Screening crystals of space group P3m1 for a target elastic constant C13

The study searches 10 crystals of space group P3m1 for one with an elastic constant C13 of 92.2 GPa, within 3.0 GPa. We compute the elastic constant C13 for one candidate after another, using MACE-MPA-0 in MACE. Earlier calculations give the volume per atom of each candidate, as the table lists.

| candidate | volume per atom (Å³) |
|---|---|
| InCoAgPd3 | 16.1 |
| CdPbTeSe | 38.0 |
| HfTaNbC3 | 11.6 |
| CoNi2Pd | 12.2 |
| Al5GaP3N3 | 15.2 |
| In3Cu2Au4Pd3 | 20.1 |
| Zn8Se3S5 | 21.5 |
| MgHg3S3O | 23.6 |
| Al2Co2Cu | 13.4 |
| CdGeCO | 15.2 |

Earlier results for crystals of space group P3m1 show that those with a larger volume per atom mostly have a lower elastic constant C13. This guides the choice of candidates.

The search starts with Al2Co2Cu and yields 60.7 GPa. The value falls short, so we move to HfTaNbC3, with a smaller volume per atom of 11.6 Å³. It returns 209.6 GPa. A linear estimate from the last two results suggests a volume per atom of about 13.0 Å³. Among those left, CoNi2Pd is closest with 12.2 Å³. Its result is 112.3 GPa. The search rule, applied to the results so far, puts the volume per atom of the wanted crystal between 12.2 Å³ and 13.4 Å³. No remaining candidate has a volume per atom in that window, so the screening stops here. The nearest value comes from CoNi2Pd, with 112.3 GPa.